The target is a lattice parameter a of 6.0114 Å ± 0.0200 Å for PbSe (rock salt). The required share of Pb replaced by Cd is found from HSE06 runs in the unnamed code. The accessible settings are restricted to 0, 25, 50, 75 and 100 %.

The run at 25 % returns 6.0643 Å. Since the result is too high and a single run fixes no direction, 50 % is tried next and gives 5.9459 Å. No available setting reaches the target of 6.0114 Å within tolerance. The results for the neighbours 25 % and 50 % lie on either side, with 25 % closest at 6.0643 Å. A straight line between them meets the target at about 36 %.